Searching crystals of three elements for a target band gap

Among 10 crystals of three elements, the aim is to find a crystal with a band gap of 1.49 eV, within 0.06 eV. The calculations use AM05 in Quantum ESPRESSO and treat one candidate at a time. The calculations start from structures that had been relaxed beforehand with PBEsol. The mean atomic mass of each candidate is already known and is listed below.

```
candidate  structure  mean atomic mass (u)
Ga2InN3         P3m1                 49.38
In4AsP3           Cm                 78.39
ZrSn2O          Cmmm                 86.16
AlGa4P5          R3m                 46.07
NiPtSi2           Pm                 77.49
NaLi5As2        P3m1                 25.94
Al2AsP           R3m                 39.96
SiGeO4          Cmmm                 27.45
Sr2CuO3         Immm                 47.80
In2SeS        Pmn2_1                 85.17
```

Since earlier results for crystals of three elements show that those with a higher mean atomic mass mostly have a smaller band gap, the mean atomic mass of each candidate offered a guide to where its band gap would lie. SiGeO4 is calculated first. Its band gap is 3.00 eV. The result is too high. Turning to a higher mean atomic mass, the next candidate is NiPtSi2 (77.49 u), which gives 0.00 eV. A straight line through the last two results puts the target at a mean atomic mass of about 52.64 u. Of the candidates left, Ga2InN3 comes nearest (49.38 u), and it gives 0.47 eV. This is below the target, and AlGa4P5 is chosen next for its lower mean atomic mass of 46.07 u. It yields 1.50 eV. This is the crystal sought, since its result meets the target of 1.49 eV.